The task is to find the share of Si replaced by Ge at which Si3N4 (P6_3/m) has a lattice parameter c of 3.073 Å, within 0.009 Å, using PET-OMat-S in UPET. Calculations are available only at the following settings: 0, 33.3, 50, 83.3 and 100 %.

A first run is made at 100 %. It gives 3.110 Å.

A value that is too high at an extreme setting leaves one direction open. The search moves to 83.3 %, which gives 3.078 Å.

With this value inside the tolerance, the search is complete after two runs.